## Search among crystals of space group P4/mmm for a given density

This search looks for a density of 5.58 g/cm³, within 0.20 g/cm³, among 15 crystals of space group P4/mmm. Each candidate is calculated in turn, using PBE in SIESTA. Known mean atomic mass of each candidate:

| candidate | mean atomic mass (u) |
|---|---|
| NaCdO2 | 41.8 |
| KLaNb2O6 | 46.0 |
| AlNi2Ge | 54.2 |
| Al2RhRu | 64.5 |
| Sr2HfRuO6 | 55.1 |
| Al3Ga2Ni5 | 51.4 |
| NiRuSi4 | 45.4 |
| Zr2SnPbO6 | 60.4 |
| La2ZnAu | 135.0 |
| Al2Cu | 39.2 |
| Rh2Pb2O5 | 77.8 |
| AlCd7 | 101.7 |
| CaMgH4 | 11.4 |
| MgCuPb2O4 | 70.8 |
| LaYSc2O6 | 41.4 |

Earlier results for crystals of space group P4/mmm show that those with a higher mean atomic mass mostly have a higher density. This guides the choice.

First candidate: Al2Cu. Result: 3.92 g/cm³. This is too low. So a crystal with a higher mean atomic mass is next: Al2RhRu, with 64.5 u. It gives 7.87 g/cm³. By a straight line through the last two points, the target lies at a mean atomic mass near 49.8 u. We pick Al3Ga2Ni5, with 51.4 u. It gives 6.92 g/cm³. The last two results give a linear estimate: a mean atomic mass of about 32.9 u. Of the candidates left, LaYSc2O6 is closest, at 41.4 u. It gives 5.19 g/cm³. A straight line through the last two results points to a mean atomic mass of about 43.7 u. So NiRuSi4, with 45.4 u, is next. This gives 5.21 g/cm³. The result is below the target. Next is KLaNb2O6, whose mean atomic mass is higher, at 46.0 u. It gives 5.72 g/cm³. This crystal meets the target of 5.58 g/cm³. The search ends here.